Calculations with PBEsol, run in VASP, were set up to find the strain along [0001] under uniaxial stress at which the band gap of BiFeO3 (R3c) reached 0.753 eV, give or take 0.007 eV. Only a fixed set of settings was available for the simulations: -2, -1, 0, +1 and +2 %.

The first run, at 0 %, gave 0.826 eV. The value was above the target, but one run gave no direction, so the next was made at +1 %, giving 0.860 eV.

The last two runs, joined by a straight line, pointed to roughly -2.1 %. At -2 %, the closest setting on offer, the result was 0.752 eV. With that, the target of 0.753 eV was met, and the search stopped.